**A chosen band gap sought among crystals that contain zirconium**

Among 11 crystals that contain zirconium, one with a band gap of 4.9 eV, within 0.2 eV, was to be found. Candidates were calculated one at a time with HSE06 in VASP. Before these calculations, the structures were relaxed with PBE+D3(BJ).

For each candidate, the mean atomic mass, which was known beforehand, is given in the following table.

| candidate | structure | mean atomic mass (u) |
|---|---|---|
| ZrWTe2S2 | P-6m2 | 99.06 |
| ZrSnS4 | P-3m1 | 56.36 |
| ZrSnTe4 | P-3m1 | 120.06 |
| ZrCl4 | P2/c | 46.60 |
| ZrCl4 | C2/c | 46.60 |
| ZrTiI2N2 | Pmm2 | 70.15 |
| ZrSiSe | P4/nmm | 66.09 |
| Zr2PtSnS8 | C2/m | 62.73 |
| ZrHfSe4 | P2/m | 97.60 |
| ZrSe2 | P4_2/nmc | 83.06 |
| ZrTiI8 | C2 | 115.43 |

For crystals that contain zirconium, a higher mean atomic mass has been found in earlier results to go mostly with a smaller band gap. The choice was guided by this.

First, ZrSnS4 was calculated, with a result of 1.6 eV. Too low a result was obtained, and the next candidate, ZrCl4 (P2/c), was picked for its lower mean atomic mass of 46.60 u. Its result is 4.8 eV. This lies within the tolerance, and the search was stopped after two runs, with this crystal as the result.